The aim was to find the pressure at which the mean nearest-neighbour distance of KNaTa2S6 (P4/mmm) reached 2.609 Å, within 0.004 Å. This was done with PET-OMat-S calculations in UPET. Runs could be performed only at 0, 2, 4 and 8 GPa.

The search began at 0 GPa, which gave 2.620 Å.

At this stage the result was too high. It is known that pressure usually brings the atoms closer together, so the search moved to 4 GPa. There the value was 2.583 Å.

Drawing a straight line through the last two results placed the target near 1.2 GPa. The closest setting available was 2 GPa, and it gave 2.601 Å.

The target of 2.609 Å lay between the results for 0 GPa and 2 GPa, which were neighbouring settings, but neither result was within the tolerance. The closer of the two was 2 GPa, with 2.601 Å. A straight line between the two results reached the target at about 1.2 GPa.